Search among crystals that contain selenium for a target minimum direct gap

Calculations with PBEsol+D3(BJ) in GPAW are made for one candidate at a time to find which of 9 crystals that contain selenium has a minimum direct gap of 1.50 eV to within 0.05 eV. All structures were first relaxed with PBE+D3(BJ) and then used as input.

For guidance, the mean atomic mass of each candidate is known and tabulated here.

```
candidate   structure  mean atomic mass (u)
Na4SrSe2F2     P4/mmm                  41.7
Sb4Te4SeS          Pm                 110.8
SnSeS          P2_1/m                  76.6
SiSe2            Ibam                  62.0
InSe         P6_3/mmc                  96.9
In2SeS           P3m1                  85.2
GaIn3Se4         P3m1                  91.3
Ga3InTeSe3       P3m1                  86.1
Ga2TeSe        P6_3mc                  86.5
```

The choice of candidates follows a trend seen earlier for crystals that contain selenium. Where the mean atomic mass is higher, the minimum direct gap is mostly smaller.

1. In2SeS is calculated first and gives 0.41 eV.
2. Below target. The next candidate, Na4SrSe2F2, has a lower mean atomic mass of 41.7 u and returns 1.48 eV.

The search ends with Na4SrSe2F2, which gives 1.48 eV. Two runs were needed.